**Which of the crystals of three elements has the wanted mean nearest-neighbour distance**

Aim: among 17 crystals of three elements, find one with a mean nearest-neighbour distance of 2.591 Å, within 0.030 Å. Candidates are calculated one by one with PBE+D3(BJ) in the unnamed plane-wave code.

The candidates, with their known mean atomic mass:

```
candidate  structure  mean atomic mass (u)
KBiO2           P4mm                  70.0
MoTeSe        P2_1/m                 100.8
NbTeS          P-6m2                  84.2
Mo3Se2S4          Cm                  63.8
Ga3Te2Se          Cm                  90.6
AlB5Sb6         Amm2                  67.6
Pt4Se3S5          Pm                  98.1
NbMo3Se8       P-6m2                  84.4
Ga4Se3S3        P2/m                  61.2
ScBN2             Cm                  20.9
VSbSe4         P-6m2                  81.4
MgSnO3          P4mm                  38.2
CdSnO2          P4mm                  65.8
ZrPbN2          P3m1                  81.6
CsRbO2          Imm2                  62.6
Bi4SeS5           Pm                 107.5
PtTeS          P-3m1                 118.2
```

For crystals of three elements, earlier results link a higher mean atomic mass with a larger mean nearest-neighbour distance in most cases. That trend steers the choice of candidate. The first candidate is Bi4SeS5, with a mean nearest-neighbour distance of 2.786 Å. That is too high, so next comes a crystal with a lower mean atomic mass: Ga3Te2Se, at 90.6 u. It gives 2.521 Å. Joining the last two points with a straight line gives a mean atomic mass near 95.1 u. Pt4Se3S5, with 98.1 u, is nearest among the rest and gives 2.424 Å. Against the rule of thumb, Pt4Se3S5 ends up further from the target. Clearly mean atomic mass is not the only factor. The search goes on. Since the value is too low, MoTeSe is chosen for its higher mean atomic mass of 100.8 u. Its result is 2.602 Å. This crystal is the one sought. The search is complete after four runs.